**On the strain along [010] under uniaxial stress required for a target volume per atom in SiGe5N8 (Pm)**

The aim is to find the strain along [010] under uniaxial stress that brings the volume per atom of SiGe5N8 (Pm) to 12.038 Å³ within 0.008 Å³, using PET-OMAD-S calculations performed in UPET. The available runs are restricted to the settings 0, +0.8, +1.6 and +2.4 %.

At +2.4 %, the first run yields 12.204 Å³.
It is known that stretching a crystal usually gives it more volume. With the present value too high, the appropriate next setting is +1.6 %, and it gives 12.149 Å³.
From the last two runs, a linear estimate puts the target at approximately -0.01 %. The next run is therefore at 0 %, the nearest setting available, and gives 12.036 Å³.
This meets the target within the tolerance, and the search is concluded.